### Finding the strain along [001] under uniaxial stress at which Al3InAs4 (Cm) reaches a target transverse strain

At what strain along [001] under uniaxial stress does Al3InAs4 (Cm) reach a transverse strain of 0.539 %, within 0.050 %? Calculations with PBEsol in GPAW can answer that, as follows. Of all the settings one might want, only -2, -1, +1 and +2 % can actually be computed.

A first run at +2 % comes out at −0.517 %.

The value so far is too low. Since a crystal that is stretched in one direction usually shrinks across it, the next setting to try is −1 %, which gives 0.269 %.

The linear estimate from the last two runs is about −2.0 %. The nearest setting I can use is −2 %, and it gives 0.544 %.

That is within tolerance of the target, so the search stops here.